Among 10 films that contain titanium, we seek one whose work function is 4.55 eV, to within 0.05 eV. Each candidate is calculated in turn with LDA, using Quantum ESPRESSO 7.5.

Earlier work has established the mean nearest-neighbour distance of all candidates. The values are as follows.

```
candidate       crystal structure                     film  mean nearest-neighbour distance (Å)
TiTaWMo(010)                 Cmm2                    4.5 Å                               2.5342
ZrTiN2(10-10)                R-3m                    4.5 Å                               1.9807
HfTiN2(010)                  C2/m                    6.1 Å                               2.0372
TiMnCo2(110)              Heusler                    4.0 Å                               2.3006
Ti3NbN4(11-20)               R-3m                    7.4 Å                               2.0057
TiAl2Ru3(110)                   –  12 Å, Ti at the surface                               2.5283
TiMo(010)                    Cmmm                    4.6 Å                               2.5999
Ti2CN(11-20)                 R-3m                    8.9 Å                               2.0341
TiWCN(11-20)                 P3m1                    7.2 Å                               2.0486
Hf2Ti7(010)                  Amm2                   20.4 Å                               2.6524
```

Earlier results for films that contain titanium show that those with a larger mean nearest-neighbour distance mostly have a larger work function as well. This guides the choice of the next candidate. Starting with TiAl2Ru3(110), we obtain 4.97 eV. As the result is too high, we proceed to TiWCN(11-20), whose mean nearest-neighbour distance of 2.0486 Å is smaller. The calculation gives 4.49 eV. The result falls short of the target. We therefore turn to TiMnCo2(110), whose mean nearest-neighbour distance is larger at 2.3006 Å, and obtain 4.57 eV. This meets the requirement, and the search is complete after three runs.